### Tuning the minimum direct gap of Na2CO3 (C2/m) through the biaxial strain in the (010) plane

The question here is at which biaxial strain in the (010) plane the minimum direct gap of Na2CO3 (C2/m) comes to 7.947 eV, to within 0.009 eV. Calculations with GLLB-SC in GPAW 26.7.0 are used to find it. We take the crystal structures as relaxed earlier with PBE. For this question, results are available only for 0, +1, +2 and +3 %.

Our starting point is +2 %. There the result is 8.002 eV. The value is above the target. With only one run we cannot yet tell the direction, so we try 0 % next, which gives 8.124 eV. Fitting a straight line to the last two points, we expect the target at roughly +2.9 %. The closest available choice, +3 %, yields 7.941 eV. This is within the tolerance, so the search ends here.